The question is simple: for which strain along [110] under uniaxial stress does the volume per atom of GaAs (zinc blende) come to 22.984 Å³, within a margin of 0.030 Å³? Calculations with bond-order in LAMMPS 22 Jul 2025 supply the answer. Any answer has to come from a short list, since runs are available at -2.4, -1.2, 0, +1.2 and +2.4 % and nowhere in between.

The opening run is made at 0 % and returns 22.714 Å³. So far the value is too low. Since stretching a crystal usually gives it more volume, the next setting to try is +2.4 %, which gives 22.972 Å³. That lies within the tolerance, and no further runs are needed.